Crystals of space group C2 screened for minimum direct gap

The target is a minimum direct gap of 1.668 eV, within 0.100 eV. The candidates are 9 crystals of space group C2. They are calculated one after the other with PBE+D3(BJ) in CP2K 2026.2. The crystal structures were relaxed beforehand with PBEsol.

For guidance, here is the known mean atomic mass of each candidate:

| candidate | mean atomic mass (u) |
|---|---|
| Rb2Ag2SiGeO6 | 48.6 |
| Si6GeSnO16 | 25.7 |
| SnSiO4 | 35.1 |
| Cs2Ag2SiGeO6 | 56.5 |
| MgZn5O6 | 37.3 |
| SiGeO4 | 27.5 |
| Zn5Te2S3 | 67.8 |
| K2Ag2SiGeO6 | 40.9 |
| Al2B3N5 | 15.6 |

Among crystals of space group C2, those with a higher mean atomic mass mostly have a smaller minimum direct gap. We use this trend to choose the next candidate.

1. For the first candidate, SiGeO4, the minimum direct gap is 4.439 eV.
2. Too high. Next comes Zn5Te2S3, whose mean atomic mass is higher at 67.8 u. Its result is 1.546 eV.
3. The result is below the target, so we pick a crystal with a lower mean atomic mass. This is Cs2Ag2SiGeO6, with 56.5 u. It yields 1.712 eV.

This is within the tolerance. The search is complete.